We look for a crystal among 10 films that contain tungsten with an electron affinity of 6.0 eV. A result within 0.1 eV counts. Each candidate is calculated on its own with PBEsol in Quantum ESPRESSO 7.5.

The following table gives the mean nearest-neighbour distance of every candidate, taken from earlier calculations.

| candidate | crystal structure | film | mean nearest-neighbour distance (Å) |
|---|---|---|---|
| WMoN2(11-20) | P3m1 | 5.8 Å | 1.95 |
| WO3(100) | P4/ncc | 13.2 Å | 1.79 |
| TiWAsP(010) | Imm2 | 6.6 Å | 2.43 |
| CaWO4(101) | I4_1/a | 4.7 Å | 1.86 |
| Zn3W3Se4O8(001) | – | 7 Å, Se at the surface | 2.00 |
| WSiC2(11-20) | R3m | 6.2 Å | 1.88 |
| IrWO4(100) | P-42_1m | 9.2 Å | 1.90 |
| ZrCu2WO6(11-20) | R-3 | 10.4 Å | 1.88 |
| NiWO4(001) | P2/c | 9.8 Å | 1.84 |
| ZnWO4(001) | – | 7 Å, O at the surface | 1.85 |

For films that contain tungsten, earlier results show that the mean nearest-neighbour distance and the electron affinity mostly move in opposite ways. So a larger mean nearest-neighbour distance points to a smaller electron affinity. I chose candidates with this in mind.

The search begins with Zn3W3Se4O8(001). Its electron affinity is 4.4 eV. The result is below the target. The next candidate should have a smaller mean nearest-neighbour distance. We choose WO3(100), at 1.79 Å. It gives 7.5 eV. That value is too high. We move to a larger mean nearest-neighbour distance and take WMoN2(11-20), whose mean nearest-neighbour distance is 1.95 Å. The result is 4.2 eV. We draw a straight line through the last two results. It meets the target at a mean nearest-neighbour distance of about 1.86 Å. The nearest remaining crystal is CaWO4(101) (1.86 Å). Its result is 2.4 eV. With CaWO4(101), we got further from the target. This does not fit the rule of thumb. The mean nearest-neighbour distance is only part of the story. The search continues. Since the result is too low, we look for a smaller mean nearest-neighbour distance. NiWO4(001) has 1.84 Å. Its result is 5.9 eV. The value is close enough to 6.0 eV. This crystal is the answer.